### Search for a target band gap among crystals of four elements

Among 12 crystals of four elements, one is sought whose band gap equals 1.6 eV within 0.2 eV. Each candidate is calculated in turn with HSE06 in VASP 6.6.1. From earlier calculations, the volume per atom is known for every candidate. The values are shown below.

```
candidate              volume per atom (Å³)
MgGeAsP (I2_12_12_1)                  23.22
Mg4ZnCdO6 (P-3m1)                      9.99
MgZnC2N4 (I2_12_12_1)                 13.76
LaGaAu2O4 (C2/m)                      15.64
LaYSi2O7 (C2/c)                       13.84
Zn2AlCuTe4 (I-42m)                    28.42
In4SeC2S (I-4)                        21.28
Sr2LiAuO4 (P4/mmm)                    13.95
Al3CuAs2S2 (P-4m2)                    20.69
Al2Ga4Sb3P3 (P3m1)                    24.54
ScInCu2S4 (P222_1)                    21.38
Sc2AlInN4 (P2/m)                      10.93
```

For crystals of four elements, earlier results show a general trend: where the volume per atom is larger, the band gap is mostly smaller. This trend guides the choice. The calculation for MgZnC2N4, the first candidate, gives 5.1 eV. Since the result is above the target, a crystal with a larger volume per atom is chosen next. This is Al2Ga4Sb3P3, whose volume per atom is 24.54 Å³, and its result is 0.2 eV. A linear estimate from the last two results suggests a volume per atom of roughly 21.46 Å³. The closest remaining candidate is ScInCu2S4 (21.38 Å³), which yields 2.2 eV. The last two results, joined by a straight line, indicate a volume per atom of about 22.33 Å³. The next candidate is therefore MgGeAsP, whose volume per atom of 23.22 Å³ is closest, and the calculation gives 2.0 eV. The search ended without a match. Judging from the results so far and the rule that guided the search, the sought crystal should have a volume per atom between 23.22 Å³ and 24.54 Å³, but none of the untried candidates falls in that range. The closest result, 2.0 eV, belonged to MgGeAsP.